This brief looks for the biaxial strain in the (001) plane at which RuSi (CsCl type) has a volume per atom of 12.676 Å³, to within 0.040 Å³. The calculations use PET-OMat-S and are run with UPET 0.3.1. For reference, the available settings are -2, -1, 0, +1 and +2 %, and no others.

The first run, at +2 %, gives 13.041 Å³. It is known that stretching a crystal usually gives it more volume. With the current value too high, the next setting to try is 0 %, which yields 12.653 Å³.

The result meets the target within the tolerance, which ends the search after two runs. Between the runs made, 12.676 Å³ is reached at about +0.12 %, according to an interpolation.